PET-OMat-S calculations in UPET are used to find the pressure at which SrCd3F8 (Pm-3m) has a volume per atom of 14.5 Å³, to within 0.1 Å³. The available settings are 0, 2, 4, 6 and 8 GPa, and no runs can be made at other values.

First run at 2 GPa: 14.2 Å³. The value so far is too low. Since pressure lowers the volume per atom, the next setting is 0 GPa, which gives 14.5 Å³. That lies close enough to the target of 14.5 Å³, and the search stops here after two runs.